This section searches 8 crystals that contain carbon for an effective electron mass of 0.680 mₑ, with a tolerance of 0.030 mₑ. We compute the effective electron mass of one candidate after another with PBE in GPAW with local orbitals. The starting point is the band gap of each candidate, which earlier calculations supply as follows.

```
candidate     structure  band gap (eV)
Si2SnCO8             C2            2.8
Si2CO6               C2            6.1
Si5SnC6              Cm            2.0
SiSnC2             P3m1            1.1
Si2SnC3            P3m1            1.2
Si4GeSn2CO16         C2            3.1
TiSiCO6              P2            3.5
SiSnCO6              P2            2.5
```

Earlier calculations on crystals that contain carbon reveal a trend: the crystals with a larger band gap mostly show a larger effective electron mass as well. The search follows this trend.

1. We take SiSnC2 first and obtain an effective electron mass of 0.327 mₑ.
2. Since the result falls short of the target, the next candidate has a larger band gap. We take Si5SnC6 (2.0 eV) and find 0.372 mₑ.
3. We are below the target and move to Si2SnCO8, whose band gap of 2.8 eV is larger. This gives 0.694 mₑ.

Here the result agrees with the target of 0.680 mₑ, which identifies this crystal as the one sought.